### Finding the biaxial strain in the (0001) plane that gives K3NaTe2O6 (P-3) a chosen effective hole mass

At which biaxial strain in the (0001) plane does the effective hole mass of K3NaTe2O6 (P-3) reach 2.16 mₑ, within 0.01 mₑ? We answer this with r2SCAN+D4 calculations in VASP. The setting must come from the list -3.6, -2.4, -1.2 and 0 %, as these are the only values at which a run is possible.

We start the search at 0 %, which gives 2.04 mₑ.

The search begins at one end of the available settings. The result lies below the target, which points the search inward. The run with -2.4 % follows and gives 2.15 mₑ. Here the result reaches the target of 2.16 mₑ within the tolerance, and the search ends.